The aim is to find the biaxial strain in the (100) plane at which TaNbAsP (Imm2) has a mean nearest-neighbour distance of 2.531 Å, within 0.001 Å. Each run is an LDA calculation in VASP. A run can be set up at -0.5, 0, +0.5 and +1 %, but not at any other setting.

The search starts at 0 %. The result is 2.528 Å.

The current result is too low, and stretching a crystal usually moves its atoms apart. The search therefore continues with +0.5 %, which gives 2.531 Å.

This meets the target. At +0.5 % the value is 2.531 Å, close enough to 2.531 Å. It took two runs.